### A screen of crystals of space group P6_3/mmc by shear modulus

We looked among 13 crystals of space group P6_3/mmc for one whose shear modulus came to 72.2 GPa, within 3.0 GPa, calculating one candidate after another with PBEsol in the unnamed plane-wave code.

The table below shows the volume per atom for every candidate, taken from earlier calculations.

```
candidate  volume per atom (Å³)
Al3SiC2                   11.73
Ti2RuC                    12.30
ScN                       13.14
Ag3Pt                     16.15
InTlS2                    23.32
SrCuN                     14.72
Zr2RuC                    15.19
Nb2SbC                    15.52
Ti2InGe                   18.84
Hf2RuC                    14.78
TiRe2                     15.90
NaIn2                     25.77
Nb3AlC2                   13.20
```

Earlier results for crystals of space group P6_3/mmc showed that those with a larger volume per atom mostly had a lower shear modulus, and this guided the choice. The search began with Ti2InGe, which gave 46.8 GPa. With the result too low, the next pick was Nb2SbC, whose volume per atom was smaller at 15.52 Å³. It gave 81.2 GPa. Fitting a straight line to the two latest results gave a volume per atom of about 16.39 Å³. The nearest remaining candidate, Ag3Pt with 16.15 Å³, yielded 45.5 GPa. The result fell short, so a crystal with a smaller volume per atom came next. TiRe2, at 15.90 Å³, gave 72.3 GPa. With that result, the search had found its crystal after four runs.